**Finding the biaxial strain in the (001) plane that gives LaN (rock salt) a wanted mean nearest-neighbour distance**

At which biaxial strain in the (001) plane does LaN (rock salt) have a mean nearest-neighbour distance of 2.6244 Å, within 0.0030 Å? To find out, we run PBE+D3(BJ) calculations in SIESTA at several settings. Here the available settings are 0, +1, +2 and +3 %, and results exist for no others.

Starting at 0 %, the result is 2.6425 Å.

We started at one end of the available settings, and the value there is too high. Only the settings on the opposite side can help, so the next run uses +1 % and yields 2.6252 Å. This is within the tolerance, so the search ends here after two runs.